Runs with PBEsol in the unnamed plane-wave code are used to find the thickness of a film with (010) faces at which SrSO3 (P2_1/m) reaches an ionisation energy of 5.853 eV. A deviation of up to 0.001 eV is accepted. Calculations are available only at 7.9, 10.5, 13.1 and 15.7 Å.

The first run is at 15.7 Å. It gives 5.858 eV. The first run used an extreme setting. Its value was too high. Only settings on one side remain. The next run uses 13.1 Å. It gives 5.855 eV. The last step brought the value closer but not close enough. The search continues to 10.5 Å. The result is 5.853 eV. This is within the tolerance. The search ends here.